The target is a density of 6.147 g/cm³ for ZrB2 (P6/mmm), within 0.010 g/cm³. The corresponding pressure is located by a sequence of r2SCAN calculations in GPAW. The set of settings at which runs are possible is limited to 0, 2.5, 5, 7.5 and 10 GPa.

Starting at 0 GPa, the calculation returns 6.086 g/cm³.

The current value is too low. It is known that pressure raises the density. The search therefore moves to 5 GPa, which yields 6.208 g/cm³.

A straight line through the last two runs reaches the target at about 2.5 GPa. The nearest available setting, 2.5 GPa, gives 6.148 g/cm³.

The result is within the tolerance, so the search is complete after three runs.